**Finding a crystal with a wanted density of states near the Fermi level among films that contain hafnium**

I searched 13 films that contain hafnium for a density of states near the Fermi level of 1.18 states/eV per atom, allowing 0.03 states/eV per atom. The calculations were made with PBE in VASP, one candidate after another.

As a starting point, here are the mean nearest-neighbour distances of the candidates from earlier calculations.

| candidate | crystal structure | film | mean nearest-neighbour distance (Å) |
|---|---|---|---|
| HfTiN(100) | Pmn2_1 | 4.7 Å | 2.0257 |
| HfTiN2(110) | P4/mmm | 8.8 Å | 2.1177 |
| Hf4CuAu(100) | C2/m | 17.2 Å | 2.8624 |
| HfIr3(111) | Cu3Au type | 6.9 Å | 2.7432 |
| Zr2HfCN2(001) | Immm | 4.9 Å | 2.2346 |
| Hf2TiC3(10-10) | P-3m1 | 5.6 Å | 2.0804 |
| Zr2HfN3(10-10) | – | 8 Å, Hf at the surface | 2.2334 |
| HfVGa(001) | – | 7 Å, Ga at the surface | 2.6584 |
| HfCdAu2Sn2(11-20) | R3m | 6.9 Å | 2.8068 |
| LuHf(0001) | – | 11 Å, Hf at the surface | 3.1343 |
| HfTiCN(110) | P4/mmm | 6.7 Å | 2.1675 |
| HfWO4(100) | Cmmm | 10.2 Å | 1.9779 |
| HfTaSi(010) | Amm2 | 3.5 Å | 2.6406 |

Earlier results for films that contain hafnium show that those with a larger mean nearest-neighbour distance mostly have a higher density of states near the Fermi level. I used this to guide the choice of candidates.

Starting with Zr2HfCN2(001), I obtained a density of states near the Fermi level of 0.40 states/eV per atom.

To bring the value up, the next crystal needed a larger mean nearest-neighbour distance. I took Hf4CuAu(100), with 2.8624 Å, and the result was 1.20 states/eV per atom.

This crystal is therefore the one sought, found after two runs.